The task is to set the share of Ga replaced by In so that the lattice parameter a of Ga4SbAs2P (Pm) is 7.52 Å, give or take 0.03 Å. We use PBEsol calculations in VASP 6.6.1. The runs are limited to 0, 25, 50, 75 and 100 %.

At 25 %, the first run gives 7.15 Å. The result is too low. One run is not enough to show the direction. So we also run at 0 %, which gives 7.01 Å. We draw a straight line through the last two results. It meets the target at about 91 %. So we run at 100 %, the closest available setting, and get 7.53 Å. This is within the tolerance of the target, so the search ends.